We sought the biaxial strain in the (0001) plane at which the density of Ti8C5 (R-3m) reaches 4.862 g/cm³ within 0.010 g/cm³, using GFN1-xTB calculations in tblite. Calculations are available only at the following settings: -1.5, 0, +1.5 and +3 %.

An initial calculation at 0 % yields 4.779 g/cm³. It is known that stretching a crystal usually lowers its density. As the value so far was too low, the search moved to -1.5 %, where the result was 4.858 g/cm³. The tolerance is thus satisfied, and the search terminates after two runs.